The lattice parameter b of ZrHfTi2O8 (Pmm2) is to be brought to 3.4744 Å, within 0.0020 Å, by choice of the pressure. Runs at several settings are calculated with MACE-MPA-0+D3(BJ) in MACE. No settings other than 0, 2.5, 5 and 7.5 GPa are accessible for the runs.

The first run is made at 5 GPa, and 3.4865 Å is obtained. Because pressure usually shortens the lattice parameters, a value that is too high indicates on which side the next setting should lie. The setting 7.5 GPa was taken and yielded 3.4740 Å. The target of 3.4744 Å is reached within the tolerance. No further settings were tried. An exact 3.4744 Å would be expected at about 7.42 GPa, as interpolated between the runs.